**Finding a target density among crystals that contain oxygen**

Calculations with RPBE+D3(BJ) in VASP, one candidate at a time, should find which of 11 crystals that contain oxygen has a density of 4.39 g/cm³ within 0.30 g/cm³.

Each candidate comes with a known mean atomic mass, as listed below:

\begin{tabular}{lr}
\hline
candidate & mean atomic mass (u) \\
\hline
BaZrO3 (cubic perovskite) & 55.31 \\
SiO2 (I4/mmm) & 20.03 \\
Al2O3 (R-3) & 20.39 \\
SnO2 (fluorite) & 50.24 \\
Al2O3 (Pnnm) & 20.39 \\
TiO2 (P4\_2/mnm) & 26.62 \\
HfO2 (fluorite) & 70.16 \\
HfO2 (rutile) & 70.16 \\
BaTiO3 (cubic perovskite) & 46.64 \\
Al2O3 (R-3c) & 20.39 \\
PbO2 (fluorite) & 79.73 \\
\hline
\end{tabular}

Earlier results for crystals that contain oxygen guide the search. In these crystals, the density is mostly higher when the mean atomic mass is higher. A first calculation for PbO2 yields 11.06 g/cm³. The result lies above the target. We therefore turn to Al2O3 (R-3), whose mean atomic mass of 20.39 u is lower, and obtain 3.95 g/cm³. From a straight line through the last two results, the target corresponds to a mean atomic mass of about 24.06 u. Of the crystals left, TiO2 (26.62 u) fits best and returns 4.43 g/cm³. The crystal thus fulfils the condition, and the search ends after three runs.